Tuning the volume per atom of WSi2 (I4/mmm) by biaxial strain in the (110) plane

This section finds the biaxial strain in the (110) plane at which the volume per atom of WSi2 (I4/mmm) comes to 13.6 Å³, within 0.1 Å³, using calculations with HSE12s in the unnamed code. Calculations are available only at -3, -1.5, 0, +1.5 and +3 %.

At -3 %, the first calculation gives 12.6 Å³. The value found up to this point is too low. Stretching a crystal usually gives it more volume, so the search moves to 0 %, where the result is 13.3 Å³. Drawing a straight line through the last two results puts the target near +1.3 %. The run is made at +1.5 %, the nearest available setting, and gives 13.6 Å³. This meets the target of 13.6 Å³ within the tolerance, which ends the search.